# LiFe6Ge4 (R-3m): setting the maximum atomic spin moment by biaxial strain in the (0001) plane

The aim is to find the biaxial strain in the (0001) plane at which the maximum atomic spin moment of LiFe6Ge4 (R-3m) reaches 1.689 μB, to within 0.005 μB. Calculations with PBEsol in GPAW 26.7.0 are used for this. No settings other than -1.5, -0.75, 0, +0.75 and +1.5 % are available for calculation.

At 0 %, the first result is 1.601 μB. The result falls short of the target. To find the direction, a second run is made at -1.5 %, which gives 1.591 μB. Since the step went the wrong way, +1.5 % is tried next. It gives 1.692 μB. The result is close enough to the target, and no further runs are needed.